This section concerns the pressure needed for the mean nearest-neighbour distance of PbTiO3 (cubic perovskite) to reach 2.1043 Å, within a tolerance of 0.0020 Å. I ran PBEsol calculations in VASP at successive settings. Calculations can be carried out only at the following settings: 0, 2.5, 5 and 10 GPa.

I started the search at 0 GPa, which gave 2.1231 Å.

The value obtained so far was too high. Since pressure usually brings the atoms closer together, I chose 5 GPa as the next setting, which gave 2.1055 Å. With this value inside the tolerance, I stopped the search after two runs in total.